My aim was to find the share of Si replaced by Ge for which the mean nearest-neighbour distance of Si (diamond) comes to 2.36 Å with an accuracy of 0.01 Å. I did this with PET-OMat-S in UPET 0.3.1. Only 0, 25, 62.5, 87.5 and 100 % could be used as settings in my runs.

The first calculation was at 100 %, and the result was 2.50 Å. Since I had started at one end of the range and the result was too high, I could only move in one direction. I chose 62.5 % next, and it gave 2.44 Å. I had moved in the right direction but was still short of the target, so my next run was at 25 %, further along. The result was 2.39 Å. I drew a straight line through my last two results, which crosses the target near 2 %. The nearest setting available was 0 %, giving 2.37 Å. That is close enough to the target of 2.36 Å, and the search ended after four runs.